Among 13 films that contain aluminium, an ionisation energy of 4.92 eV, within 0.08 eV, is sought. Each candidate is calculated in turn with PBE in VASP 6.6.1. Geometries come from a prior relaxation with PBEsol.

For each candidate, the band gap from earlier calculations is:

| candidate | crystal structure | film | band gap (eV) |
|---|---|---|---|
| CaAl2Si2(11-20) | – | 8 Å, Ca at the surface | 0.392 |
| Al5InAs6(010) | Cm | 6.1 Å | 0.302 |
| AlBN2(100) | Pmn2_1 | 12.7 Å | 2.768 |
| AlAgTe2(11-20) | P3m1 | 4.4 Å | 2.269 |
| Al2GaAs3(100) | I-4m2 | 4.0 Å | 1.764 |
| AlHO2(010) | Pnma | 5.7 Å | 4.434 |
| Al3Sb2P(110) | Cmc2_1 | 12.5 Å | 1.243 |
| AlGa4As3P2(100) | I-4m2 | 3.9 Å | 1.645 |
| Al2PN(11-20) | R3m | 10.3 Å | 0.805 |
| Al2Ga3P4N(11-20) | R3m | 7.5 Å | 1.520 |
| Li2AlGaO4(010) | C2/m | 7.1 Å | 2.670 |
| NbAlO4(001) | C2/m | 18.5 Å | 3.211 |
| Al2BAs3(11-20) | P3m1 | 3.8 Å | 1.521 |

For films that contain aluminium, earlier results link a larger band gap to a higher ionisation energy in most cases. The choice follows this rule.

First candidate: AlAgTe2(11-20). Its ionisation energy comes out as 5.55 eV. The value lies above the target, so Al3Sb2P(110) is chosen for its smaller band gap, 1.243 eV. It yields 5.14 eV. Following a linear estimate, the target should lie at a band gap of about 0.692 eV. No remaining crystal is closer to this than Al2PN(11-20), at 0.805 eV. Its result is 4.88 eV. This is within the tolerance, and the search stops at this crystal after three runs.